### Adjusting pressure to reach a specified change in volume per atom in Ti3Co2Cu2 (I4/mmm)

Which pressure gives Ti3Co2Cu2 (I4/mmm) a change in volume per atom of -1.8 %, to within 0.2 %? This is determined by calculations with PBEsol in VASP. The available settings are 3, 6, 9 and 12 GPa, and runs at any other setting are not possible.

A first calculation at 12 GPa yields -6.3 %. Because the first run sat at the edge of the range and its value was too low, the search can only move in one direction. 6 GPa is next and yields -3.4 %. The last two results, joined by a straight line, reach the target at about 2.7 GPa. At 3 GPa, the nearest available setting, the result is -1.8 %. That meets the target of -1.8 %. Search complete.

The following table gives all runs in the order in which they were carried out.

| pressure (GPa) | change in volume (%) |
|---|---|
| 12 | -6.3 |
| 6 | -3.4 |
| 3 | -1.8 |